## Which of the crystals of the CsCl type has the wanted linear thermal expansion coefficient at 300 K?

We search 10 crystals of the CsCl type for a crystal whose linear thermal expansion coefficient at 300 K is 7.1 ×10⁻⁶/K to within 0.4 ×10⁻⁶/K. Each candidate is calculated separately with PET-OMAD-S, using UPET.

The following table collects the shear modulus of the candidates, as obtained in earlier calculations.

| candidate | shear modulus (GPa) |
|---|---|
| VCr | 36.66 |
| TiMo | 17.51 |
| ZnRh | 81.41 |
| MgSc | 23.13 |
| TiBe | 73.86 |
| LiTl | 16.32 |
| TiOs | 119.25 |
| HfOs | 108.13 |
| LuAu | 34.33 |
| BeRh | 105.04 |

For crystals of the CsCl type, earlier results suggest that the linear thermal expansion coefficient at 300 K is mostly smaller where the shear modulus is higher. We use this as a guide.

LuAu is the first candidate. Its result is 15.0 ×10⁻⁶/K. The result is too high. Going to a higher shear modulus leads us to TiBe (shear modulus 73.86 GPa), with a result of 6.9 ×10⁻⁶/K. This crystal meets the target within the tolerance, and no further candidates need to be checked.